Finding the pressure that gives NbBiO4 (Cmmm) the wanted lattice parameter c

The question here is at which pressure the lattice parameter c of NbBiO4 (Cmmm) reaches 3.1851 Å, within 0.0030 Å. Calculations with PBEsol+SOC in the unnamed plane-wave code are used to answer it. The available settings are limited to 0, 4, 8, 12 and 16 GPa, and no runs are possible between or beyond them.

The search begins at 16 GPa. The result is 3.1562 Å. With the result too low, the choice of the next setting follows from the fact that pressure usually shortens the lattice parameters. Running 12 GPa gives 3.1700 Å.

A straight line through the last two runs reaches the target at about 7.6 GPa. The nearest available setting is 8 GPa, which gives 3.1848 Å. With this result inside the tolerance, the search for 3.1851 Å is complete after three runs.